Which of 15 point defects in crystals that contain germanium has a substitution energy of 2.696 eV, to within 0.200 eV? To answer this, candidates are calculated one after another with PBEsol in VASP 6.6.1.

The candidates and their change in volume per atom, as known from earlier calculations, are given in the table below.

```
candidate   crystal structure                                                                defect  change in volume (%)
Ge3Sn3N8                  P-6                                            Bi-doped, cell of 28 atoms                   1.2
Si3GeO8                  Cmmm                                             P-doped, cell of 24 atoms                   8.4
GeSiC2                  P-4m2                                             B-doped, cell of 32 atoms                   1.4
Si2GeSn                 P-4m2     Ga-doped, +2% biaxial strain in the (001) plane, cell of 32 atoms                  −0.9
Si4Ge3C                 P-43m                                             N-doped, cell of 32 atoms                  −4.7
ZnCu2GeSe4                I-4                                            Al-doped, cell of 32 atoms                   1.0
Si3Ge2C                  P3m1  B-doped, +2.25% biaxial strain in the (0001) plane, cell of 24 atoms                   1.0
Si3Ge3N8                   Cc                                             O-doped, cell of 28 atoms                   1.4
La3CuGeSe7               P6_3                                            Sb-doped, cell of 24 atoms                   2.2
GeSn2Te2Se               P3m1                                             P-doped, cell of 24 atoms                  −2.9
SiGe2SnO8                C2/m                                            Ga-doped, cell of 48 atoms                  −1.1
NiRuGe2                Pmn2_1                                            Ir-doped, cell of 32 atoms                   0.3
SiGeSnN4                   Pm                                            Bi-doped, cell of 28 atoms                   5.8
GeO2                 P4_2/mnm                                            Cl-doped, cell of 24 atoms                   8.5
HfGeO4                 I4_1/a                                            Ga-doped, cell of 24 atoms                   0.9
```

In earlier results for point defects in crystals that contain germanium, the crystals with a larger change in volume per atom mostly also have a higher substitution energy. The search makes use of this.

1. Starting with Ir-doped NiRuGe2, one obtains a substitution energy of 0.059 eV.
2. Since the result is too low, the search moves to a larger change in volume per atom. The candidate Bi-doped SiGeSnN4, whose change in volume per atom is 5.8 %, gives 2.976 eV.
3. The value is above the target. A smaller change in volume per atom is therefore sought, and Sb-doped La3CuGeSe7 (2.2 %) is calculated next, giving 2.526 eV.

This result matches the target within the tolerance, so the crystal is the one being looked for. The search required three runs.